We determine the biaxial strain in the (001) plane at which Al4GaP5 (I-4m2) has a mean nearest-neighbour distance of 2.3681 Å. The tolerance is 0.0008 Å. Calculations use PET-MAD-S 1.6 as implemented in UPET. Calculations are available only at -1, -0.5, 0, +0.5 and +1 %.

We begin with -0.5 %, which gives 2.3642 Å.

The result to date is too low. The next step follows from the fact that stretching a crystal usually moves its atoms apart. Setting 0 % gives 2.3683 Å.

The target, 2.3681 Å, is thus met within the tolerance. In total the search took two runs.

The exact value 2.3681 Å corresponds to roughly -0.024 %, by interpolation between the runs.